## Finding the pressure that gives ZnHgS2 (P6_3mc) the right band gap

To settle which pressure yields a band gap of 0.608 eV for ZnHgS2 (P6_3mc), within 0.006 eV, a series of PBE+U calculations was run in VASP. These calculations started from structures already relaxed with r2SCAN. Because runs can only be performed at 0, 1.5, 3 and 4.5 GPa, the question comes down to choosing among these settings.

At 0 GPa, the opening run comes out at 0.525 eV. Since the opening run was already at an extreme setting and fell short, the search could only move in one direction from there. It turned next to 3 GPa, which yields 0.611 eV. That falls inside the tolerance, which brings the search to a close.